Which of the crystals of three elements has the wanted Young's modulus?

Among 14 crystals of three elements, we want one whose Young's modulus is 313.3 GPa, within 10.0 GPa. The Young's modulus comes from SevenNet-0 calculations in SevenNet, one crystal at a time. Here is the mean nearest-neighbour distance for each candidate, taken from earlier calculations.

\begin{tabular}{lrr}
\hline
candidate & structure & mean nearest-neighbour distance (Å) \\
\hline
ErVC2 & R-3m & 2.21 \\
ZrVSi4 & P2/c & 2.56 \\
Fe8Ni3Cu & P-3m1 & 2.52 \\
CaPbS2 & R-3m & 2.91 \\
Ag2AuSn & P3m1 & 2.89 \\
CoWGe & P-62m & 2.41 \\
CuSbTe2 & P-4m2 & 2.69 \\
Mn2FePd9 & P4/mmm & 2.76 \\
TiNbFe4 & F-43m & 2.52 \\
Hf4CN3 & C2/m & 2.26 \\
MgZnSe2 & P4/mmm & 2.73 \\
AlNi6Ru & P4/mmm & 2.52 \\
Ti4NbN5 & Immm & 2.12 \\
Li4FeF7 & F-43m & 1.88 \\
\hline
\end{tabular}

For crystals of three elements, earlier results show that a larger mean nearest-neighbour distance mostly goes with a lower Young's modulus. We use this to pick the next candidate. We start with MgZnSe2. Its Young's modulus comes out as 82.6 GPa. Too low. We move to a smaller mean nearest-neighbour distance and choose Ti4NbN5, whose mean nearest-neighbour distance is 2.12 Å. The result is 319.6 GPa. So this crystal is the one we wanted. We stop.